What biaxial strain in the (010) plane gives BN (Fmm2) a density of 2.383 g/cm³, within 0.010 g/cm³? optB88-vdW calculations in SIESTA provide the answer. Calculations are available only at -3.6, -2.4, -1.2 and 0 %.

At 0 %, the first run gives 2.318 g/cm³.

The value so far is too low. Since stretching a crystal usually lowers its density, the next setting is −1.2 %, which gives 2.384 g/cm³.

That is close enough to 2.383 g/cm³. The search needed two runs in all.

Interpolation between the runs puts exactly 2.383 g/cm³ at about −1.18 %.